We search among 8 crystals of space group Cmcm for one with a Debye temperature of 546.50 K within 20.00 K, computing one candidate after the other with PBEsol in VASP 6.6.1.

Earlier calculations supply the volume per atom for all candidates. We list them in the table below.

| candidate | volume per atom (Å³) |
|---|---|
| K2AuAs | 28.810 |
| K2AuSb | 32.816 |
| K2AuP | 27.338 |
| InSb | 27.030 |
| ScSi | 17.664 |
| Si | 21.586 |
| AlWB | 11.500 |
| K2AuBi | 34.321 |

Earlier results for crystals of space group Cmcm show that those with a larger volume per atom mostly have a lower Debye temperature. We use this to guide the choice.

The first candidate is K2AuSb, and its Debye temperature comes out as 137.25 K. Too low, so we turn to a smaller volume per atom and pick Si (21.586 Å³). The result is 551.25 K. That matches the target 546.50 K within the tolerance, and the search stops at this crystal after two runs.